For Y3BiSe2O4 (Amm2), the biaxial strain in the (010) plane is varied until the mean nearest-neighbour distance comes within 0.0004 Å of 2.4380 Å, with each setting calculated in VASP 6.6.1 at the r2SCAN level. No setting other than -1, -0.5, 0, +0.5 and +1 % can be used in a run.

A first calculation at 0 % yields 2.4329 Å.

Because stretching a crystal usually moves its atoms apart and the current value is too low, +0.5 % is chosen for the next run. It yields 2.4367 Å.

Moving on in the same direction, a run at +1 % is made, giving 2.4388 Å.

A setting within the tolerance is not found. The results for the adjacent settings +0.5 % and +1 % lie on either side of the target of 2.4380 Å, each outside the tolerance. Of the two, +1 % is closer, at 2.4388 Å. The target is estimated to be reached at about +0.81 % by a straight line between them.